The task is to find, among 12 films that contain hydrogen, one whose ionisation energy is 4.56 eV, within 0.20 eV. Candidates are calculated one after another with PBEsol in VASP.

Earlier calculations give the following values of band gap for the candidates:

```
candidate         crystal structure                    film  band gap (eV)
K4NiPtH4(110)                P4/mmm                  11.4 Å           0.26
Sr2Ca2H7F(010)                    –  14 Å, F at the surface           2.74
PbHBrO(100)                    Pnma                   3.6 Å           2.59
BaTlSiH(11-20)                 P3m1                  11.3 Å           0.32
MgH2(100)                    rutile                  11.2 Å           3.05
MgZnHF3(110)                   Cmcm                   4.5 Å           5.92
Li2HIO(001)                    Pnma                  13.0 Å           3.85
La4H3N3(100)                   P2/m                  12.0 Å           1.38
SrCdSnH2(11-20)                P3m1                  14.2 Å           0.24
LiHC2O2(010)                    P-1                   9.4 Å           2.94
Li3Al3H2F10(110)                  –   9 Å, H at the surface           5.54
BaH2(100)                      Pnma                  16.6 Å           2.50
```

Earlier results for films that contain hydrogen point to a trend. A larger band gap mostly comes with a higher ionisation energy, so we pick candidates accordingly.

First up is SrCdSnH2(11-20), which gives 4.13 eV. The result is below the target, which points to a crystal with a larger band gap. For BaTlSiH(11-20), with a band gap of 0.32 eV, the value obtained is 3.75 eV. BaTlSiH(11-20) does not follow the rule of thumb: its result lies further from the target. Other things besides the band gap matter, and the search continues. Because the result is too low, La4H3N3(100) is calculated next. Its band gap of 1.38 eV is larger, and it yields 3.96 eV. From the last two results, a linear estimate places the target at a band gap of about 4.41 eV. Among the candidates left, Li2HIO(001) with 3.85 eV is nearest. It gives 5.83 eV. The linear estimate from the last two results points to a band gap near 2.17 eV. The nearest remaining crystal is BaH2(100) (2.50 eV), which gives 4.58 eV. This crystal meets the target, and the search ends after five runs.